## Minimum direct gap of ZrWO5 (Pmm2) as a function of pressure

We want to know the pressure at which ZrWO5 (Pmm2) has a minimum direct gap of 0.7 eV, to within 0.1 eV. The runs below were done with TPSS in VASP 6.6.1. The atomic positions and cell shapes were taken from a prior relaxation with PBE. Calculations are available only at the following settings: 0, 5, 10 and 20 GPa.

We start at 0 GPa, which gives 1.9 eV. The first run was made at an extreme setting, and the result was above the target. Only one side of the range is left to try. With 5 GPa the value is 1.2 eV.

From a linear estimate based on the last two runs, the target should lie at about 8.6 GPa. Running at 10 GPa, the closest available setting, gives 1.0 eV. Drawing a straight line through the last two results, we expect the target at about 17.5 GPa. The run at 20 GPa, the nearest setting we can use, gives 0.7 eV. With this result the target of 0.7 eV is met, and the search ends.